Matching a required formation energy within a set of crystals that contain aluminium

Calculations with PBE in CP2K were run on one candidate at a time to find which of 9 crystals that contain aluminium had a formation energy of -1.51 eV/atom, within 0.06 eV/atom.

For each candidate, the mean atomic mass was known beforehand:

\begin{tabular}{lrr}
\hline
candidate & structure & mean atomic mass (u) \\
\hline
AlGaPdPt & P4mm & 99.55 \\
AlGaIn2Se6 & R3 & 80.02 \\
Na2AlCoO4 & C2/m & 24.49 \\
Al2GaCu2 & P3m1 & 50.16 \\
VAlRe2 & F-43m & 112.59 \\
AlGa2In3Sb6 & P1 & 103.45 \\
Al2GaIn3O9 & P-3m1 & 40.81 \\
AlGaSbP & R3m & 62.36 \\
AlGa4InN6 & Cm & 42.06 \\
\hline
\end{tabular}

Candidates were picked using a trend seen in earlier results for crystals that contain aluminium, where those with a higher mean atomic mass mostly showed a higher formation energy.

The first candidate was Na2AlCoO4, with a formation energy of -1.91 eV/atom. The result was below the target, so the next candidate had a higher mean atomic mass. This was AlGa4InN6 (42.06 u), which gave -0.49 eV/atom. The result was above the target, so the next candidate had a lower mean atomic mass. This was Al2GaIn3O9 (40.81 u), which gave -1.53 eV/atom. The search ended with Al2GaIn3O9, which gave -1.53 eV/atom and met the target of -1.51 eV/atom.